The question was what biaxial strain in the (001) plane brings the density of LaCuSeO (P4/nmm) to 7.03 g/cm³, give or take 0.01 g/cm³. I searched for the answer with PBEsol in VASP 6.6.1. Of all the settings, only 0, +1, +2 and +3 % are open to me for runs.

I started at 0 % and got 7.08 g/cm³. The last result was too high, and since stretching a crystal usually lowers its density, +2 % was the sensible next setting. That run gave 6.98 g/cm³. The last two runs, joined by a straight line, point to about +1.0 %. I went with +1 %, the closest I could do, which gave 7.03 g/cm³. Close enough to the target, so I stopped here.